Question: which of these 9 crystals that contain germanium reaches a density of 5.05 g/cm³, within 0.10 g/cm³? We answer it with PET-OMAD-S in UPET, one candidate per run.

Each candidate has a known mean atomic mass. You find it in the following table.

| candidate | mean atomic mass (u) |
|---|---|
| SrNi2Ge2 (I4/mmm) | 70.05 |
| Si4Ge5Sn (Cm) | 59.42 |
| Si8Ge6SnC (Cm) | 49.45 |
| Ga2SiGeO7 (Cm) | 32.01 |
| SiGe (R-3m) | 50.36 |
| Si5Ge7Sn2 (Imm2) | 63.30 |
| TiNiSiGe (Pmn2_1) | 51.82 |
| Ge4SnPb3 (I-42m) | 128.85 |
| Nb2Ge2SnC (I-4m2) | 76.97 |

Earlier results for crystals that contain germanium show a pattern. Those with a higher mean atomic mass mostly have a higher density. This guides our choice. The first candidate is Si4Ge5Sn. The calculation gives 4.39 g/cm³. The result is too low, so we go to a higher mean atomic mass. The next candidate is SrNi2Ge2 (mean atomic mass 70.05 u). We get 6.72 g/cm³. We draw a straight line through the last two results. It points to a mean atomic mass of about 62.43 u. The closest remaining crystal is Si5Ge7Sn2 (63.30 u). Its result is 4.56 g/cm³. We made three runs toward the target of 5.05 g/cm³. None of them found the wanted crystal. By the search rule and these results, its mean atomic mass should be between 63.30 u and 70.05 u. There is no untried candidate in this range. The closest was Si5Ge7Sn2, with 4.56 g/cm³.